Target: a longitudinal speed of sound of 4.9 km/s, within 0.1 km/s, among 13 crystals that contain tungsten. Candidates were calculated one by one with SevenNet-0 in SevenNet.

The volume per atom of each candidate is already known from earlier calculations:

```
candidate   structure  volume per atom (Å³)
HfTiW2Si4          Pm                15.054
W3Mo2C5         P-6m2                10.524
Al2WMo3          P2/m                15.764
WSiGe          P4/mmm                14.622
ZrNbW2C4         C2/m                11.305
AlGaW2S8           Cm                20.068
Re2WMo5         P-4m2                15.868
HfWC             P3m1                14.350
ZrHfWMo3          R3m                18.409
ZrHfW3Mo          R3m                18.585
CrPt2W5         P-4m2                15.610
Ag3W       Cu3Au type                17.607
Ta2WN3           Amm2                10.804
```

Earlier results for crystals that contain tungsten suggest that the longitudinal speed of sound is mostly lower where the volume per atom is larger, and the search uses this as a guide. We began with CrPt2W5, which gives 4.6 km/s. The value is too low, so the next candidate, HfWC, has a smaller volume per atom (14.350 Å³). It yields 4.9 km/s. This is the crystal sought, so the search ends here.